Calculations with PBEsol in SIESTA 5.4.2, done for one candidate at a time, are used to find which of 10 crystals of space group Imm2 has a formation energy of -0.7539 eV/atom, within 0.0300 eV/atom. From earlier calculations, the mean nearest-neighbour distance of every candidate is already known, as listed below.

```
candidate,mean nearest-neighbour distance (Å)
Ta3NbWC5,2.2053
Ta3WN2,2.1425
SrTiGa2Pt2,2.6571
Mn2CdSe2S,2.4572
GaIn2Sb2As,2.6237
TiTa3WC5,2.1922
Pb4TeSe3,2.9800
MgCo2O3,1.9314
CaZn2Si2,2.5673
Al3WN2,1.9944
```

Earlier results for crystals of space group Imm2 show that those with a larger mean nearest-neighbour distance mostly also have a higher formation energy. This guides the choice of candidates. For GaIn2Sb2As, the first candidate, the result is -0.1123 eV/atom. This is too high, so a crystal with a smaller mean nearest-neighbour distance comes next: MgCo2O3, whose mean nearest-neighbour distance is 1.9314 Å. It gives -1.3057 eV/atom. Linear estimate from the last two results: a mean nearest-neighbour distance of about 2.2515 Å. Nearest among those left is Ta3NbWC5 with 2.2053 Å. Its result is -0.5429 eV/atom. A straight line through the last two results puts the target at a mean nearest-neighbour distance of about 2.1295 Å. Of the candidates left, Ta3WN2 comes nearest (2.1425 Å), and it gives -0.9575 eV/atom. This is too low, so a crystal with a larger mean nearest-neighbour distance comes next: TiTa3WC5, whose mean nearest-neighbour distance is 2.1922 Å. It gives -0.6420 eV/atom. In total, five runs were made. The results of those runs and the rule used to choose candidates suggest that the wanted crystal should have a mean nearest-neighbour distance from 2.1425 Å to 2.1922 Å. No candidate left untried lies in that range. The closest result was -0.6420 eV/atom, for TiTa3WC5.